Target volume per atom of BaAl4 (I4/mmm) and the pressure that yields it

For BaAl4 (I4/mmm), we vary the pressure until the volume per atom matches 20.48 Å³ within 0.10 Å³. All runs use PBEsol in VASP 6.6.1. The available settings are limited to 0, 2, 4 and 8 GPa.

At 2 GPa, the first calculation yields 22.17 Å³.

The current value is too high. Since pressure lowers the volume per atom, the next run uses 8 GPa and gives 20.42 Å³. This lies within the tolerance of the target, and the search ends here.